This memo tracks a search on BaTiO3 (cubic perovskite). The share of Ba replaced by Sr is varied until the volume per atom is 12.976 Å³ within 0.040 Å³. All runs use PBE in the unnamed plane-wave code. The run grid is fixed at 0, 33.3, 66.7 and 100 %. Points between these settings cannot be run.

First run, at 33.3 %: 12.727 Å³.

That is too low. One run does not show which way to go, so a second run is made at 0 %. It gives 12.986 Å³.

The run at 0 % gives 12.986 Å³. This is within tolerance. Done in two runs.